This section finds the biaxial strain in the (100) plane that gives Li2Ag2Sn2Sb3As (Fmm2) a density of 5.63 g/cm³, within 0.01 g/cm³. All runs used PBE as implemented in VASP. Only -2.4, -1.6, -0.8 and 0 % are available as settings for the runs.

The run at 0 % gives 5.54 g/cm³. The current result is too low. Because stretching a crystal usually lowers its density, the search moved to -1.6 %, which gave 5.63 g/cm³. This lies within the tolerance, which ends the search after two runs.